The question is which of 8 crystals of space group Pmm2 has a maximum zone-centre phonon frequency without LO shift of 698.5 cm⁻¹, within 20.0 cm⁻¹. The maximum zone-centre phonon frequency without LO shift is calculated for one candidate at a time with SevenNet-0 in SevenNet 0.13.0.

The mean nearest-neighbour distance of each candidate, known from earlier calculations, is listed in the table below.

```
candidate   mean nearest-neighbour distance (Å)
Sr2NbBiO6                                  2.11
NiPtMo2                                    2.70
ZrHf2NbO8                                  2.06
ZnHgTeSe                                   2.62
K2Al2TeSO2                                 2.22
Ba2NbBiO6                                  2.15
ZrTiSiGe                                   2.69
Ca2NbBiO6                                  2.07
```

For crystals of space group Pmm2, earlier results indicate that the maximum zone-centre phonon frequency without LO shift is mostly lower when the mean nearest-neighbour distance is larger. This trend was applied when selecting candidates.

The search is started with ZnHgTeSe. Its maximum zone-centre phonon frequency without LO shift is found to be 157.2 cm⁻¹. The value lies below the target, and a candidate with a smaller mean nearest-neighbour distance is taken: Ca2NbBiO6 (2.07 Å), which gives 778.0 cm⁻¹. Fitting a straight line to the last two results gives a mean nearest-neighbour distance of about 2.14 Å. So Ba2NbBiO6 is next, at 2.15 Å. Its result is 727.8 cm⁻¹. Following a straight line through the last two results, a mean nearest-neighbour distance of about 2.20 Å should fit. K2Al2TeSO2, with 2.22 Å, is the nearest remaining and gives 591.5 cm⁻¹. Search outcome: no match. According to the guiding rule and the values computed so far, the wanted crystal should have a mean nearest-neighbour distance in the range 2.15 Å to 2.22 Å. No candidate left untested falls within this range. The closest value, 727.8 cm⁻¹, was given by Ba2NbBiO6.